# Finding the thickness of a hydrogen-capped film with (0001) faces at which C (P6_3/mmc) reaches a given minimum direct gap

Question: which thickness of a hydrogen-capped film with (0001) faces gives C (P6_3/mmc) a minimum direct gap of 3.036 eV, to within 0.010 eV? Runs with GPAW 26.7.0 at the r2SCAN+D3(BJ) level settle it. The geometries come from an earlier PBEsol relaxation. The calculations are limited to 6.2, 8.3, 10.4 and 12.5 Å.

The run at 12.5 Å comes first and gives 2.789 eV. With the first run at an extreme setting and its value too low, the search can only continue to one side. 10.4 Å gives 2.853 eV. Continuing in the same direction to 8.3 Å gives 2.924 eV, since the last step was not enough. The last step went the right way but not far enough, so the next run is at 6.2 Å. It gives 3.030 eV. That matches 3.036 eV within tolerance, so the search stops here, after four runs.